# Finding the biaxial strain in the (010) plane that gives AlGa2InP4 (Pm) the wanted minimum direct gap

The goal is a minimum direct gap of 1.793 eV for AlGa2InP4 (Pm), within 0.010 eV. We vary the biaxial strain in the (010) plane and calculate each setting with GLLB-SC in GPAW. The crystal structures used here are relaxed beforehand with PBE. The workflow accepts only 0, +0.5, +1 and +1.5 % as settings, so the answer has to come from this list.

Our first run uses 0 % and returns 1.944 eV. Our first run sits at an extreme setting, and its value comes out too high. Only settings on one side remain, so we try +0.5 % next, which gives 1.874 eV. The linear estimate from the last two runs points to about +1.08 %, so we run the nearest setting, +1 %, and get 1.797 eV. This meets the target of 1.793 eV within the tolerance, which ends the search after three runs.